The question is which strain along [001] under uniaxial stress brings the volume per atom of Al3Ga3Au2Ir2 (Pm) to 16.05 Å³, within 0.01 Å³. It is answered with LDA in VASP. Values are available at -1.6, -0.8, 0, +0.8 and +1.6 %. Other settings have no entries.

At 0 %, the first run gives 16.10 Å³. The last value was too high. It is known that stretching a crystal usually gives it more volume. The next run therefore uses −0.8 %, and the result is 16.05 Å³. This is within the tolerance. The search ends here.